Search over biaxial strain in the (001) plane for a target volume per atom in FeAg2SnS4 (Fmm2)

For FeAg2SnS4 (Fmm2) we set out to find the biaxial strain in the (001) plane at which its volume per atom reaches 23.29 Å³, within 0.03 Å³, by calculation with SevenNet-0 in SevenNet. Only the settings -2, -1, 0 and +1 % were available for runs, and no values between them have been computed.

The search opened with a run at 0 %, which gave 23.13 Å³.
Since stretching a crystal usually gives it more volume, and the value found so far was too low, the search shifted to +1 %, where the result was 23.30 Å³.
The result matches the target of 23.29 Å³ within the tolerance, and with two runs made the search was finished.
Exactly 23.29 Å³ would, on interpolating between the runs, be reached at about +0.94 %.